At what strain along [0001] under uniaxial stress does the volume per atom of AlInAs2 (R3m) come to 24.838 Å³, within 0.020 Å³? The runs below, done with LDA in SIESTA, answer this. Keep in mind that we can run it at -3, -2, -1 and 0 %, and at no other setting.

The first run, at 0 %, gave 24.978 Å³.

The value so far is too high. Since stretching a crystal usually gives it more volume, the next setting belongs on the side that corrects this, so I tried -1 %, which gives 24.845 Å³. That meets the target within the tolerance, so there was no need to go further. In all, the search used two runs.